**Search over biaxial strain in the (0001) plane for a wanted Fermi velocity of Ta2CN (P3m1)**

What biaxial strain in the (0001) plane brings the Fermi velocity of Ta2CN (P3m1) to 3.69 ×10⁵ m/s, within 0.01 ×10⁵ m/s? This was settled by calculations with r2SCAN, using the unnamed code. No runs can be made at settings other than -3, -2, -1 and 0 %.

First, a run at -2 % was made, giving 3.81 ×10⁵ m/s.

Too high a value was obtained, and one run does not show which way to go. A second run at -3 % gave 3.96 ×10⁵ m/s.

From a straight line through the last two runs, the target is expected at about -1.2 %. The closest available setting is -1 %, and it gave 3.69 ×10⁵ m/s.

With this result the target of 3.69 ×10⁵ m/s is reached within the tolerance, and the search was ended after three runs.